## Searching among crystals of space group P4/nmm for a target maximum zone-centre phonon frequency without LO shift

Using LDA in Quantum ESPRESSO 7.5, we calculate the maximum zone-centre phonon frequency without LO shift of 10 crystals of space group P4/nmm one by one until a value of 3809 cm⁻¹, within 30 cm⁻¹, is found. For each candidate, the volume per atom from earlier calculations is given in the table below.

| candidate | volume per atom (Å³) |
|---|---|
| BaCdPF | 20.954 |
| LiHO | 7.954 |
| YClO | 15.812 |
| BaCuSeF | 19.039 |
| LaClO | 18.372 |
| BaHI | 26.441 |
| WO3 | 13.638 |
| KMgSb | 29.427 |
| BaCuTeF | 21.363 |
| CaClF | 15.792 |

The choice of the next candidate follows a tendency seen in earlier results for crystals of space group P4/nmm, where a larger volume per atom mostly goes with a lower maximum zone-centre phonon frequency without LO shift.

1. We start with BaCuTeF, which gives 265 cm⁻¹.
2. With the result below the target, we continue with LiHO, whose volume per atom is smaller at 7.954 Å³. It gives 3797 cm⁻¹.

The result for LiHO, 3797 cm⁻¹, is within the tolerance, which completes the search after two runs.